Which of 9 crystals that contain aluminium has a minimum direct gap of 0.8 eV, within 0.1 eV? We calculate minimum direct gap for one candidate at a time, at the PBE level with ABINIT. For each candidate, the formation energy from earlier calculations is shown below.

```
candidate   structure  formation energy (eV/atom)
AlInO3       P6_3/mmc                     −2.2149
TaAlO4             Pc                     −2.8612
AlBSbAs          P3m1                      0.0410
AlInCu2Se4      P-3m1                     −0.3537
Al4AsP3            Cm                     −0.5939
Al6SbAs2P3       P3m1                     −0.4609
LiAlF4           R-3m                     −3.0415
AlIn3N4          P3m1                     −0.1840
LuScAl2O6       P-3m1                     −3.2145
```

Among crystals that contain aluminium, a higher formation energy has mostly gone with a smaller minimum direct gap in earlier results. The choice of candidates follows this trend.

We begin with LuScAl2O6, obtaining 4.1 eV. A higher formation energy is needed, and Al4AsP3 (−0.5939 eV/atom) is calculated next, returning 1.7 eV. Since the value is too high, AlBSbAs is tried next, having a higher formation energy of 0.0410 eV/atom. It yields 0.8 eV. With this, the crystal sought is found after three runs.